At which pressure does the volume per atom of Th2P2SeS (P2_1/m) reach 21.932 Å³, within 0.040 Å³? I answer this question with calculations using r2SCAN in the unnamed code. Calculations are available only at the following settings: 0, 1, 2, 3 and 4 GPa.

I started the search at 4 GPa, where the value comes out as 21.751 Å³. The value so far is too low. Since pressure lowers the volume per atom, I move to 3 GPa, which gives 21.948 Å³. That is close enough to 21.932 Å³, and the search is complete.